At what biaxial strain in the (001) plane does the density of WMo2Si6 (C222) reach 8.106 g/cm³, within 0.030 g/cm³? Calculations with PET-MAD-S 1.6 in UPET 0.3.1 are used to answer this. The available settings are limited to -4.5, -3, -1.5 and 0 %.

The first run, at 0 %, gives 7.571 g/cm³. Given that stretching a crystal usually lowers its density and that the present value is too low, the next run uses -3 %. Its result is 7.915 g/cm³. Drawing a straight line through the last two results gives about -4.7 % for the target. We use -4.5 %, the nearest available setting, and obtain 8.100 g/cm³. With this result inside the tolerance, the search is complete after three runs.